The task was to set the share of S replaced by Se so that BiSbS3 (single layer) had a lattice parameter b of 12.2605 Å, within 0.0300 Å. Calculations with PBE in VASP 6.6.1 answered it. The available settings were 0, 33.3, 55.6, 88.9 and 100 %. No others could be used.

The first run was at 100 %. It gave 12.3896 Å. The first run had used the setting at one end of the range. Its result was too high. Only settings on one side were left. The next was 55.6 %. It gave 12.2144 Å. The runs at 55.6 % and 100 % bracketed the target. The next run was at 88.9 %, in between. It gave 12.3419 Å. We stopped here. The neighbours 55.6 % and 88.9 % gave results on either side of the target of 12.2605 Å, but both fell outside the tolerance. The closer was 55.6 %, at 12.2144 Å. Interpolating linearly between them gave roughly 68 %.